The aim is a band gap of 1.36 eV (within 0.07 eV) among 9 crystals of space group Cm. PBE calculations in VASP treat one candidate at a time.

From earlier calculations, the mean nearest-neighbour distance of every candidate is already known and is given in the following table.

| candidate | mean nearest-neighbour distance (Å) |
|---|---|
| Ga2Sb2AsN3 | 2.0604 |
| SiGe3Sn4 | 2.5826 |
| Zn2Al2GaInO8 | 1.9438 |
| Ga3SbAs2 | 2.5199 |
| Mg2Cd3TeSe4 | 2.6500 |
| Tl3SeS2N | 2.3382 |
| GaIn4Sb2As3 | 2.6636 |
| Al3Ga4InN8 | 1.9423 |
| Sr2Sn2As3Cl3 | 2.8009 |

The choice of candidates relies on a trend from earlier results for crystals of space group Cm: a larger mean nearest-neighbour distance mostly goes with a smaller band gap.

The calculation for Ga3SbAs2 comes first and returns 0.00 eV. A smaller mean nearest-neighbour distance is needed, and Zn2Al2GaInO8 (1.9438 Å) is calculated next, returning 1.76 eV. The linear estimate for mean nearest-neighbour distance is about 2.0747 Å. Of the remaining candidates, Ga2Sb2AsN3 (2.0604 Å) is nearest and returns 0.00 eV. Combining the completed calculations with the search criterion places the mean nearest-neighbour distance of the sought crystal between 1.9438 Å and 2.0604 Å. None of the untested candidates lies within this window. Among the crystals computed so far, Zn2Al2GaInO8 came closest, with 1.76 eV.